Calculations with PBEsol+D3 in GPAW were made one candidate at a time to find which of 11 crystals of three elements had a density of states near the Fermi level of 0.345 states/eV per atom, with a tolerance of 0.020 states/eV per atom. All structures used here had first been relaxed with PBE. Already known for all candidates was the mean atomic mass, as shown in the following table.

| candidate | mean atomic mass (u) |
|---|---|
| LiBiSe3 (R-3c) | 90.57 |
| Cu3AuSn4 (P2/m) | 107.81 |
| Mg3Cu3Sb4 (P-43m) | 75.06 |
| Si3GeC6 (Cm) | 22.90 |
| Cu2AgSn (P4/mmm) | 88.42 |
| Mg3Cu3As4 (P-43m) | 56.32 |
| AlCu2Ag (Cmmm) | 65.49 |
| Cu2NF (P-4m2) | 40.02 |
| LaHgTe2 (R-3m) | 148.68 |
| Cd2AsCl (R-3m) | 83.80 |
| InAlSb2 (Pmm2) | 96.33 |

The selection was guided by earlier results for crystals of three elements, in which the density of states near the Fermi level was mostly higher where the mean atomic mass was higher. Starting with LiBiSe3, the calculation gave 0.608 states/eV per atom. Too high a value led to Cu2NF, whose mean atomic mass of 40.02 u was lower. The calculation gave 0.334 states/eV per atom. The crystal examined last was accordingly the one being looked for.